Finding the biaxial strain in the (100) plane that gives SnO2 (rutile) a target density

The question here is at which biaxial strain in the (100) plane the density of SnO2 (rutile) reaches 6.840 g/cm³, within 0.005 g/cm³, and we answer it with LDA calculations in SIESTA. The settings open to us are 0, +1, +2 and +3 %, and no runs are possible in between.

The first run, at +1 %, gives 6.809 g/cm³. Our current value is too low. Physics points the way here: stretching a crystal usually lowers its density. Following that, we moved to 0 % and obtained 6.841 g/cm³.

This lies within the tolerance of the target, so the search ends here, after two runs. If we interpolate between the runs, the value would be exactly 6.840 g/cm³ at roughly +0.03 %.